Tuning the band gap of GeBi2Te4 (single layer) by biaxial strain in its plane

Goal: find the biaxial strain in its plane at which the band gap of GeBi2Te4 (single layer) equals 0.740 eV to within 0.006 eV. Method: HSE06 calculations in VASP. The structures used here are not relaxed with the same method. They were relaxed earlier with PBEsol. Runs can be done at -0.5, 0, +0.5 and +1 %, and at no other setting.

Starting at 0 %, the calculation gives 0.698 eV. The result is too low, and one point does not give a direction. A second run at +0.5 % gives 0.654 eV. The linear estimate from the last two runs is about -0.48 %. At -0.5 %, the nearest available setting, the result is 0.741 eV. No further runs are needed, because this value is within the tolerance. In total, the search took three runs.